**Biaxial strain in the (0001) plane and the volume per atom of SiO2 (P3_221)**

This section records a search for the biaxial strain in the (0001) plane at which the volume per atom of SiO2 (P3_221) equals 13.407 Å³ to within 0.020 Å³. All runs used PET-OMat-S in UPET 0.3.1. Calculations are possible at -1, -0.5, 0, +0.5 and +1 % only, and at no other setting.

The first run, at 0 %, gives 13.301 Å³.

The current value is too low. From physics, stretching a crystal usually gives it more volume. The next setting is therefore +0.5 %, and there the value is 13.408 Å³.

This is within the tolerance, so I ended the search here.